Ba2ZrTiO6 (P4/mmm): biaxial strain in the (001) plane required for a given band gap

The biaxial strain in the (001) plane at which the band gap of Ba2ZrTiO6 (P4/mmm) equals 2.118 eV, to within 0.005 eV, is found by calculations in CP2K with PBE. The calculations are restricted to the settings -0.75, 0, +0.75 and +1.5 %.

The search begins at 0 %, where the value is 2.149 eV.
Too high. To find the direction, a second run follows at -0.75 %, with the result 2.168 eV.
A line through the last two points meets the target at about +1.22 %. The run at +1.5 %, the nearest setting, yields 2.074 eV.
The linear estimate from the last two runs is about +0.45 %. The next run is at the nearest setting, +0.75 %, and gives 2.121 eV.
The deviation from the target 2.118 eV is within the tolerance. The search ends here.